# Tuning the energy above the undeformed crystal of HgS (zinc blende) by shear strain ε_xy

This search looks for the shear strain ε_xy that brings the energy above the undeformed crystal of HgS (zinc blende) to 1.8 meV/atom. A deviation of up to 0.2 meV/atom is accepted. All runs use PBE in the unnamed code. Calculations could be carried out at +0.29, +0.57, +0.86, +1.14, +1.43, +1.71 and +2 % and at no other settings.

At +1.14 %, the calculation yields 1.1 meV/atom. The value obtained so far is too low. Since the energy rises as the crystal is deformed further, the search moves to +2 %. This run gives 3.3 meV/atom. The results at +1.14 % and +2 % bracket the target. So +1.71 %, which lies in between, is tried next. The result is 2.4 meV/atom. The runs at +1.14 % and +1.71 % lie on opposite sides of the target. The next setting, +1.43 %, lies between them. It yields 1.7 meV/atom. This is close enough to the target value of 1.8 meV/atom. The search therefore ends.